Screening crystals of space group P3m1 for a wanted band gap

We look among 8 crystals of space group P3m1 for a band gap of 0.98 eV within 0.10 eV, calculating one candidate after another with MS1 in VASP. Mean nearest-neighbour distance for each candidate, from earlier calculations:

| candidate | mean nearest-neighbour distance (Å) |
|---|---|
| YBiO3 | 2.317 |
| In6SbAs3P2 | 2.631 |
| Ga6SbAs3P2 | 2.433 |
| ZnBeTeSe | 2.350 |
| BeCdTeSe | 2.396 |
| MgZn3S4 | 2.358 |
| MgZn3Se4 | 2.474 |
| Al6SbAs3P2 | 2.446 |

The choice is guided by earlier results for crystals of space group P3m1: a larger mean nearest-neighbour distance mostly means a smaller band gap. The first run, for BeCdTeSe, gives 1.67 eV. To come down, the search turns to a larger mean nearest-neighbour distance: Al6SbAs3P2 (mean nearest-neighbour distance 2.446 Å) yields 0.94 eV. So this crystal is the one sought.